**On the thickness of a film with (110) faces needed for a given electron affinity in AgGaS2 (I-42d)**

At which thickness of a film with (110) faces does the electron affinity of AgGaS2 (I-42d) reach 4.31 eV, within 0.01 eV? Calculations with PBEsol in the unnamed plane-wave code answer this. Runs could be performed at 6, 10, 14 and 18 Å and at no other settings.

The first run, at 6 Å, gives 4.22 eV. With the first run placed at the extreme end of the range and its result too low, the search could only move in one direction. 10 Å was therefore tried next, giving 4.31 eV. The result falls within the tolerance, which concluded the search.